I went looking among 9 films with (010) faces for one with an ionisation energy of 6.1 eV (tolerance 0.1 eV), running VASP 6.6.1 with r2SCAN on one candidate after another.

I already had the band gap of every candidate from previous calculations, listed below.

```
candidate         crystal structure    film  band gap (eV)
Mg3SnPb2Se6(010)               C2/m  12.4 Å          1.159
AlGaInAs3(010)                 Imm2   8.2 Å          1.319
Li2TiO3(010)                   C2/c   4.3 Å          2.631
Ge2BiSbTe5(010)                  Cm   9.1 Å          0.207
LiInSe2(010)                 Pna2_1   4.2 Å          2.694
In5Sb2AsP2(010)                  Cm   6.5 Å          0.664
Al2GaInSb4(010)                  Cm   8.8 Å          0.987
Al2GaAs2P(010)                 Imm2   5.9 Å          0.785
Sc4AlN5(010)                   Immm   6.7 Å          0.858
```

Among films with (010) faces, a larger band gap has mostly gone with a higher ionisation energy in earlier results. I let that steer which candidate to try.

I started with In5Sb2AsP2(010), whose ionisation energy came out at 5.1 eV. Too low. Next I took AlGaInAs3(010), whose band gap is larger (1.319 eV), and got 5.3 eV. That was too low. I tried Li2TiO3(010) next, with a band gap of 2.631 eV, which is larger, and found 6.3 eV. I've now made three runs in total and found no crystal that fits. Given the rule I followed in choosing candidates, the results point to a band gap somewhere from 1.319 eV to 2.631 eV, yet no remaining candidate sits in that interval. Li2TiO3(010) came nearest, with 6.3 eV.